PBEsol calculations in VASP 6.6.1 locate the share of In replaced by Y that gives ScAlInN3 (P3m1) a volume per atom of 10.787 Å³, within 0.030 Å³. The available runs cover 0, 33.3, 66.7 and 100 % and no settings in between.

The first run, at 100 %, gives 11.246 Å³. The search opens at the extreme end of the range, and the result there is too high. That leaves settings on one side only. We run 66.7 % next and obtain 11.059 Å³.

The linear estimate from the last two runs puts the target near 18 %. We run the closest setting, 33.3 %, and get 10.878 Å³. That moves toward the target but falls short, so we continue to 0 % and get 10.708 Å³. This search ends without a qualifying setting. The neighbouring settings 0 % and 33.3 % bracket the target of 10.787 Å³, and neither falls within the tolerance. The closest result belongs to 0 %, at 10.708 Å³. Linear interpolation between the two results gives about 15 % for the target.